I sought the biaxial strain in the (10-10) plane at which the mean nearest-neighbour distance of Cd2SiSnO6 (R3) comes to 1.8960 Å with a tolerance of 0.0010 Å, running PBEsol calculations in VASP at several settings. Calculations are available only at the following settings: -3.6, -2.4, -1.2 and 0 %.

The first run, at 0 %, gives 1.9221 Å. The search has so far produced a value that is too high. As stretching a crystal usually moves its atoms apart, the setting to try next is -2.4 %. Its result is 1.9045 Å.

On a linear estimate from the last two runs, the target lies at about -3.6 %. The next run was therefore at -3.6 %, which is as close as the settings allow, and it gives 1.8965 Å. With this result inside the tolerance, no further runs are needed. The search took three runs.